Goal: the strain along [001] under uniaxial stress that brings the minimum direct gap of ScInN2 (P-4m2) to 2.01 eV, within 0.01 eV. Each run is a calculation with PBE in GPAW. These calculations start from structures relaxed earlier with PBEsol. Runs are possible only at the following settings: -1.2, 0, +1.2 and +2.4 %.

At 0 % the result is 2.07 eV. This is above the target. To see how the value responds, I run at +1.2 % as well and get 2.04 eV. From the last two runs, a linear estimate gives +2.4 %. The closest setting available is +2.4 %, and it gives 2.01 eV. With this result inside the tolerance, the search is complete after three runs.